# CS2 (rutile): pressure required for a target minimum direct gap

Calculations with HISS in the unnamed code determine at which pressure the minimum direct gap of CS2 (rutile) reaches 4.4 eV within 0.1 eV. Prior to these calculations, the structures were relaxed with HSE06+D3. Calculations are available only at 0, 2, 4 and 6 GPa.

At 6 GPa, the first run yields 3.3 eV. The first run used an extreme setting and gave a value below the target, so only settings on one side remain. The next is 2 GPa, which gives 3.9 eV. A straight line through the last two runs reaches the target at about -1.3 GPa. The nearest available setting, 0 GPa, gives 4.4 eV. This is within tolerance of the target, and the search ends.